**Searching crystals of space group R3m for a wanted mean nearest-neighbour distance**

The aim is to find, among 9 crystals of space group R3m, one with a mean nearest-neighbour distance of 2.28 Å, within 0.02 Å. We calculate the mean nearest-neighbour distance for one candidate at a time with r2SCAN+D3(BJ)-ATM in the unnamed code.

The mean atomic mass is already known for every candidate and is listed below.

| candidate | mean atomic mass (u) |
|---|---|
| Ga4In4BiSb3As4 | 100.76 |
| AlGaTeSe2 | 76.45 |
| GaAsTeSe2 | 86.04 |
| WS2 | 82.65 |
| Al3InBAs5 | 58.12 |
| In4CdSb4S | 109.08 |
| CsKNb2O6 | 45.38 |
| Ga2SbP | 73.05 |
| ZnCdO2 | 52.45 |

Since earlier results for crystals of space group R3m show a higher mean atomic mass mostly going with a larger mean nearest-neighbour distance, the search follows that pattern when choosing candidates.

First up is Ga4In4BiSb3As4. Its mean nearest-neighbour distance comes out at 2.55 Å. Since that is too high, we pick Ga2SbP, whose mean atomic mass is lower at 73.05 u. Its result is 2.43 Å. Too high. We move to a lower mean atomic mass and try Al3InBAs5 (58.12 u), which gives 2.36 Å. That is too high, so next comes a crystal with a lower mean atomic mass: ZnCdO2, at 52.45 u. It gives 2.01 Å. No match this time. For the target (2.28 Å), the results and the selection rule point to a mean atomic mass somewhere between 52.45 u and 58.12 u, and none of the candidates left to try lies there. Closest so far: Al3InBAs5, with 2.36 Å.